There are 13 crystals that contain thallium to choose from, and the one wanted has a mean nearest-neighbour distance of 1.877 Å, to within 0.060 Å. Its mean nearest-neighbour distance is found by calculations with SevenNet-l3i5 in SevenNet, done for one candidate after another.

The table below lists the known mean atomic mass for each of the candidates.

```
candidate          structure  mean atomic mass (u)
Nb4TlO5F              P4/mmm                    61
Nd3Tl             Cu3Au type                   159
AlTlF4                P4/mmm                    51
Ti3TlN                 Pm-3m                    72
Cs2TlBiI6              Fm-3m                   144
TlAgTe                  Pnma                   147
Tl3RuF6                Fm-3m                    83
Tl3AsS3                  R3m                   112
TlNiF3      cubic perovskite                    64
TlNiSb2                P-4m2                   127
AlTlSiO4                P6_3                    46
KTlI2                  P-3m1                   124
Tl2CuPb2O6            I4/mmm                    89
```

Previous results for crystals that contain thallium indicate that the mean nearest-neighbour distance is mostly larger where the mean atomic mass is higher. This relation guided the search.

For the first candidate, Nb4TlO5F, the calculated mean nearest-neighbour distance is 2.208 Å. Since the result is above the target, a crystal with a lower mean atomic mass is chosen next. This is AlTlSiO4, whose mean atomic mass is 46 u, and it gives 1.860 Å. The result is within the tolerance, which means this crystal is the answer, found after two runs.